**Screening crystals of space group Pm for a prescribed volume per atom**

We search 16 crystals of space group Pm for a volume per atom of 27.932 Å³ within 0.800 Å³. The volume per atom of each candidate is calculated separately with PET-OMAD-S in UPET. The mean atomic mass is available for all candidates and appears in the following table.

| candidate | mean atomic mass (u) |
|---|---|
| Cd4TeSeS2 | 90.0 |
| TaNb3P4 | 72.9 |
| SiGe3Sn2N8 | 42.5 |
| Pt4Si3Ge | 117.2 |
| Pb4Te2SeS | 149.4 |
| Si5GeSb8 | 84.8 |
| AlAg | 67.4 |
| Al2Ga2As3P | 56.1 |
| TiNbMo2Si8 | 46.4 |
| Al6AsN5 | 25.6 |
| Cd10Te8SeS | 112.8 |
| AlGaIn3Sb5 | 105.0 |
| MgZn2CdTe4 | 97.2 |
| AlB5Sb3N3 | 40.7 |
| Ni6Pt2Si7Ge | 63.2 |
| Sc4AlGa3N8 | 33.0 |

The choice of candidates is guided by earlier results for crystals of space group Pm. In these, the volume per atom is mostly larger when the mean atomic mass is higher. The first candidate is AlGaIn3Sb5, with a volume per atom of 32.194 Å³. Too high a result calls for a lower mean atomic mass. The candidate Cd4TeSeS2, at 90.0 u, gives 27.783 Å³. The target is met by Cd4TeSeS2, at 27.783 Å³. In total, two runs were made.